### Identifying a candidate with the required Young's modulus among crystals of three elements

This section searches 10 crystals of three elements for one with a Young's modulus of 129.56 GPa within 9.00 GPa. Each candidate's Young's modulus is calculated in turn with PET-MAD-S 1.6, using UPET.

The volume per atom of each candidate is known from earlier calculations and is listed below.

```
candidate	volume per atom (Å³)
ScInN2 (Pna2_1)	15.0
In4BiP3 (I4mm)	25.5
WPbO5 (Pc)	13.8
Zr4SeS7 (R3m)	24.3
TaWMo2 (Heusler)	16.3
CuAu3Si4 (P2/m)	16.8
Pb2SbCl (P3m1)	37.0
Ge2PbTe3 (P-3m1)	29.4
Zn4SO7 (F-43m)	11.5
V2W5N7 (Amm2)	9.8
```

Previous results show a tendency, within crystals of three elements, for a larger volume per atom to go with a lower Young's modulus. This informs the order in which candidates are examined.

1. The first candidate is Zr4SeS7, whose Young's modulus comes out at 69.53 GPa.
2. The result lies below the target. The next choice, CuAu3Si4, has a smaller volume per atom of 16.8 Å³ and gives 79.15 GPa.
3. The value falls short of the target, so the next candidate should have a smaller volume per atom. WPbO5, at 13.8 Å³, gives 131.79 GPa.

That matches the target of 129.56 GPa to within tolerance, so this crystal is the one sought, found after three runs.